We are looking for an elastic constant C11 of 364.67 GPa, within 10.00 GPa, among 9 crystals of three elements. The elastic constant C11 is calculated for one crystal at a time, with PET-MAD-S 1.6+D3(BJ) in UPET.

Here is the mean nearest-neighbour distance of each candidate, taken from earlier calculations.

```
candidate,mean nearest-neighbour distance (Å)
NaCdF3 (cubic perovskite),2.344
Hf3Si3N8 (R-3m),1.959
RbCaF3 (cubic perovskite),2.399
Al4Se3S (P-6m2),2.412
YAlN2 (R-3m),2.195
ZrHfSe4 (P-3m1),2.676
HfSiC2 (P3m1),1.972
AgNbO3 (Fd-3m),2.104
Rb5PF2 (P4/mmm),2.834
```

Earlier results for crystals of three elements show that those with a larger mean nearest-neighbour distance mostly have a lower elastic constant C11. We use this to guide the choice.

The first candidate is Al4Se3S. Its elastic constant C11 comes out as 104.86 GPa.

Since the result is too low, HfSiC2 comes next. Its mean nearest-neighbour distance of 1.972 Å is smaller. The calculation gives 314.63 GPa.

Being below the target, the result points to a smaller mean nearest-neighbour distance. For Hf3Si3N8 (mean nearest-neighbour distance 1.959 Å), the calculation gave 371.27 GPa.

So this crystal is the one we were looking for.